Calculations with PBE in FLEUR MaX-R8.1 are used to find which of 10 crystals that contain bismuth reaches a maximum atomic spin moment of 4.688 μB, within 0.060 μB. We go through the candidates one by one.

The density of states near the Fermi level of each candidate has been calculated before. These results are collected below.

| candidate | structure | DOS within 0.2 eV of the Fermi level (states/eV per atom) |
|---|---|---|
| Fe2RuBiO6 | R3 | 0.544 |
| LaTiBi2O6 | P3m1 | 0.365 |
| DyBi | CsCl type | 8.404 |
| FeRuBi2O6 | R3 | 0.461 |
| DyBi | NiAs type | 8.219 |
| DyBi | rock salt | 8.098 |
| LaNdBi2 | R-3m | 4.424 |
| MnCrBi2 | P-3m1 | 0.509 |
| SmCuBiO4 | I4mm | 0.732 |
| Sr2MnReBi4 | I-4m2 | 0.556 |

Among crystals that contain bismuth, a higher density of states near the Fermi level has mostly gone with a larger maximum atomic spin moment in earlier results. This helps us decide which candidate to try. We start the search with MnCrBi2 and obtain 3.580 μB. Too low. To bring the value up, we move to a higher density of states near the Fermi level. The next candidate is LaNdBi2 with 4.424 states/eV per atom, and it gives 3.314 μB. The rule of thumb fails for LaNdBi2. Its result lies further from the target, so the density of states near the Fermi level does not tell the whole story. We go on. We are below the target, so the next crystal should have a higher density of states near the Fermi level. DyBi (NiAs type) fits, with 8.219 states/eV per atom, and gives 4.697 μB. We are now within the tolerance, so this is the crystal the search was meant to find.